**Finding the strain along [1-100] under uniaxial stress that gives LaScAlBiO6 (R3) a desired volume per atom**

The question here is at which strain along [1-100] under uniaxial stress the volume per atom of LaScAlBiO6 (R3) reaches 12.936 Å³, within 0.006 Å³. Calculations with PET-OMAD-S in UPET 0.3.1 are used to answer it. Calculations are available only at the following settings: -3.6, -2.4, -1.2 and 0 %.

We begin at 0 % and obtain 12.994 Å³. With the result too high, we can rely on a simple physical fact: stretching a crystal usually gives it more volume. The setting that this suggests next is −1.2 %, and it gives 12.984 Å³. The last step went the right way but not far enough, so we go on to −3.6 %, which gives 12.881 Å³. From a linear estimate based on the last two runs, the target should be reached near −2.3 %. The closest setting we can use is −2.4 %, and it yields 12.937 Å³. Since this agrees with 12.936 Å³ within the tolerance, the search is complete after four runs.